At which biaxial strain in the (0001) plane does the mean nearest-neighbour distance of ZrHf2MoN4 (P3m1) reach 2.244 Å, within 0.001 Å? PET-OMat-S calculations in UPET are used to find out. Calculations are available only at -2, -1, 0, +1 and +2 %.

The first run, at +2 %, gives 2.257 Å.

Because stretching a crystal usually moves its atoms apart, a value that is too high points to +1 % as the next setting. That run gives 2.253 Å.

A straight line through the last two results puts the target near -1.2 %. We run the nearest available setting, -1 %, and get 2.244 Å.

The tolerance is met, and the search concludes.

The runs, in the order in which they were made:

| strain (%) | mean nearest-neighbour distance (Å) |
|---|---|
| 2 | 2.257 |
| 1 | 2.253 |
| -1 | 2.244 |